### Selection among crystals of space group Pmmm by transverse speed of sound

Among 9 crystals of space group Pmmm, one with a transverse speed of sound of 2.646 km/s is sought. The tolerance is 0.100 km/s. Calculations run one by one with the unnamed code and PBEsol. Earlier calculations provide the mean nearest-neighbour distance for all candidates. The table gives them.

```
candidate   mean nearest-neighbour distance (Å)
Sc3GaN4                                  2.1874
Sr2MnAlO5F                               2.0342
Al4CoNi2Rh                               2.4791
AlNiCuIr                                 2.5072
Sc3InN4                                  2.2349
Sc3AlN4                                  2.1555
Al4CoNi2Ir                               2.4803
Ta3MoC4                                  2.1986
Ta2CoNi                                  2.6576
```

This search draws on earlier results for crystals of space group Pmmm. In those, the transverse speed of sound was mostly lower when the mean nearest-neighbour distance was larger. The next candidate is chosen accordingly.

Candidate one is Al4CoNi2Rh. The calculated value is 3.535 km/s.

The value is too high. The search moves to a larger mean nearest-neighbour distance. For Ta2CoNi, with 2.6576 Å, the result is 2.015 km/s.

The target is higher. Hence AlNiCuIr is tried, whose mean nearest-neighbour distance is smaller at 2.5072 Å. Its value is 2.679 km/s.

The crystal matches the target within the tolerance. No further candidates are needed.